**Finding the strain along [0001] under uniaxial stress that gives Al4GaAs5 (R3m) a desired density**

To find out which strain along [0001] under uniaxial stress gives Al4GaAs5 (R3m) a density of 3.962 g/cm³, within 0.006 g/cm³, we carry out a series of PBEsol calculations in VASP. Calculations are available only at the following settings: -1.2, 0, +1.2 and +2.4 %.

The first run, at −1.2 %, gives 4.036 g/cm³. The value so far is too high. Since stretching a crystal usually lowers its density, the next setting to try is 0 %, which gives 4.008 g/cm³. From a linear estimate based on the last two runs, the target should be reached near +2.0 %. The closest setting we can use is +2.4 %, and it yields 3.951 g/cm³. Since the results at 0 % and +2.4 % bracket the target, the next run is at +1.2 %, in between, and it yields 3.980 g/cm³. The search ends without a match. The target of 3.962 g/cm³ lies between the results for +1.2 % and +2.4 %, two neighbouring settings, yet neither is close enough. Of the two, +2.4 % comes nearest, with 3.951 g/cm³. Interpolating linearly between them places the target at roughly +1.9 %.